# Finding a crystal with a given substitution energy among point defects in crystals that contain gallium

Which of 12 point defects in crystals that contain gallium has a substitution energy of 2.120 eV, within 0.200 eV? I calculate the substitution energy with PBE in VASP 6.6.1, one candidate at a time.

For each candidate, the change in volume per atom from earlier calculations is:

| candidate | crystal structure | defect | change in volume (%) |
|---|---|---|---|
| ScGaCu2O4 | P-3m1 | Cd-doped, cell of 32 atoms | 1.603 |
| Ti2Ga | P6_3/mmc | Sn-doped, cell of 36 atoms | 1.205 |
| GaInN2 | R3m | O-doped, cell of 28 atoms | 0.804 |
| Ga6AsN5 | P31m | Si-doped, cell of 36 atoms | -0.103 |
| AlGa2In2Sb5 | Cm | Hg-doped, cell of 30 atoms | -0.386 |
| GaRu3 | P6_3/mmc | Sn-doped, cell of 24 atoms | 1.796 |
| Al5Ga2InN8 | P-42m | Sn-doped, cell of 32 atoms | 3.594 |
| GaInSbAs | P3m1 | Se-doped, cell of 36 atoms | -0.314 |
| Al2Ga3As2P3 | Cm | S-doped, cell of 30 atoms | -0.581 |
| Al3GaAs3P | R3m | In-doped, cell of 32 atoms | 1.414 |
| GaCuSe2 | I-42d | Zn-doped, cell of 32 atoms | -0.303 |
| GaP | wurtzite | Pb-doped, cell of 36 atoms | 2.555 |

For point defects in crystals that contain gallium, earlier results link a larger change in volume per atom to a higher substitution energy in most cases. I pick candidates with this in mind. My first run is for Sn-doped GaRu3, and the result is 0.797 eV. That is too low, so I take a crystal with a larger change in volume per atom next: Pb-doped GaP, whose change in volume per atom is 2.555 %. It gives 2.222 eV. The result lies within the tolerance, so this crystal is the one sought.